For 9 crystals of four elements, the effective electron mass is not yet known. The crystal that reaches 0.18 mₑ, within 0.02 mₑ, is located by calculating the candidates successively with PBEsol in VASP. The table below gives, for each candidate, the band gap obtained in earlier calculations.

| candidate | structure | band gap (eV) |
|---|---|---|
| CaMo2PbO8 | I-4 | 2.633 |
| HfSnPb2O6 | P4mm | 2.364 |
| Na3LuCdSe4 | P-43m | 0.951 |
| Zn3Sb2S2Cl8 | C2/m | 2.545 |
| SrAgPO4 | Cmcm | 1.885 |
| Ba3ZrTi2O9 | P4/mmm | 1.758 |
| CaAg2GeO4 | I-42m | 0.337 |
| AlGaInAs3 | Cm | 0.516 |
| SrSc2B2O7 | R32 | 4.516 |

Within crystals of four elements, earlier calculations show that a larger effective electron mass mostly accompanies a larger band gap. Candidates are chosen with this in mind. Zn3Sb2S2Cl8 is calculated first and gives 0.72 mₑ. As the result exceeds the target, the next candidate should have a smaller band gap. Na3LuCdSe4, with 0.951 eV, gives 0.31 mₑ. A straight line through the last two results places the target at a band gap of about 0.446 eV. Of the remaining candidates, AlGaInAs3 comes nearest (0.516 eV), and it gives 0.04 mₑ. The search ends without a match. From the results so far and the rule that guided the search, the wanted crystal should have a band gap between 0.516 eV and 0.951 eV. None of the untried candidates falls in that range. The closest result was that of Na3LuCdSe4, at 0.31 mₑ.